We sought to identify which of 9 crystals of three elements has a maximum zone-centre phonon frequency without LO shift of 883.7 cm⁻¹, to within 10.0 cm⁻¹, by calculating the maximum zone-centre phonon frequency without LO shift of one candidate at a time with PBEsol in VASP.

Below, the candidates are listed together with their previously known mean atomic mass.

| candidate | mean atomic mass (u) |
|---|---|
| GaInTe2 (R-3m) | 110 |
| LuPd2Sb (Heusler) | 127 |
| TaAl3Ru2 (P4mm) | 77 |
| MgHg4Se5 (I-4m2) | 122 |
| TiNbRu2 (Heusler) | 86 |
| Ta2MoSi6 (C222) | 70 |
| MnCdSe2 (R3m) | 81 |
| Y2CdSe4 (P3m1) | 87 |
| Al6WO12 (R-3) | 28 |

In previous work on crystals of three elements, crystals with a higher mean atomic mass were found for the most part to have a lower maximum zone-centre phonon frequency without LO shift. This observation informed the order in which candidates were examined. We began with LuPd2Sb, for which the maximum zone-centre phonon frequency without LO shift was calculated to be 130.8 cm⁻¹. The result lies below the target. The next candidate, Al6WO12, has a lower mean atomic mass (28 u) and gave 880.1 cm⁻¹. As the value lies within the tolerance, this is the crystal sought, found after two runs.